The question addressed is which of 9 crystals that contain lutetium has a band gap of 1.804 eV, within 0.200 eV. The band gap is calculated one candidate at a time with PW91 in SIESTA. Before the values were calculated, the structures were relaxed with PBE.

The mean atomic mass of each candidate is already known and is listed below.

```
candidate   structure  mean atomic mass (u)
LuBiO3         I4/mcm                 86.39
CsLuTeSe         Pmm2                128.61
Lu2Si2O7         C2/m                 47.10
LuSc2AlO6          R3                 38.79
CaLu2ZrCu4       R-3m                 91.93
LaLuAl2O6       P-3m1                 46.38
RbLuTeSe         Pmm2                116.75
KLuTeSe          Pmm2                105.16
LaLu2YO6           Pm                 67.38
```

Earlier results for crystals that contain lutetium show that those with a higher mean atomic mass mostly have a smaller band gap. This trend is used to guide the choice of candidates.

A first calculation was made for Lu2Si2O7, giving 4.779 eV.

The last result lies above the target, which points to a crystal with a higher mean atomic mass. KLuTeSe, at 105.16 u, produces 1.837 eV.

The target of 1.804 eV is met by this crystal, so the search is ended here.